Using PET-OMat-S in UPET 0.3.1, we calculate the isotopically pure lattice thermal conductivity at 300 K of 12 crystals of space group R-3m one by one until we find a value within 0.6 W/(m K) of 7.0 W/(m K).

For each candidate we already have the transverse speed of sound from previous calculations, as listed here:

| candidate | transverse speed of sound (km/s) |
|---|---|
| GaAlN2 | 5.22 |
| Mg2ZnCdO4 | 3.56 |
| Ca2PBr | 2.68 |
| NaInS2 | 2.65 |
| ScAlN2 | 5.82 |
| Ba2PI | 1.73 |
| CuScO2 | 3.21 |
| LiScS2 | 3.59 |
| Al2CO | 5.95 |
| Mg3Zn2O5 | 4.13 |
| InAlN2 | 4.24 |
| RbBiSe2 | 1.79 |

For crystals of space group R-3m, previous results indicate that the isotopically pure lattice thermal conductivity at 300 K mostly rises with the transverse speed of sound: a higher transverse speed of sound tends to mean a higher isotopically pure lattice thermal conductivity at 300 K. The choice of candidate follows this trend.

First up is NaInS2, with a calculated isotopically pure lattice thermal conductivity at 300 K of 2.1 W/(m K). The result falls short, so we pick LiScS2, with a higher transverse speed of sound of 3.59 km/s. Its result is 4.1 W/(m K). A straight line through the last two results suggests a transverse speed of sound near 4.95 km/s. GaAlN2, at 5.22 km/s, is the nearest remaining candidate and yields 13.5 W/(m K). The last two results, joined by a straight line, indicate a transverse speed of sound of about 4.09 km/s. The next candidate is therefore Mg3Zn2O5, whose transverse speed of sound of 4.13 km/s is closest, and the calculation gives 7.1 W/(m K). This crystal meets the target of 7.0 W/(m K) within the tolerance, so it is the one we were looking for, found after four runs.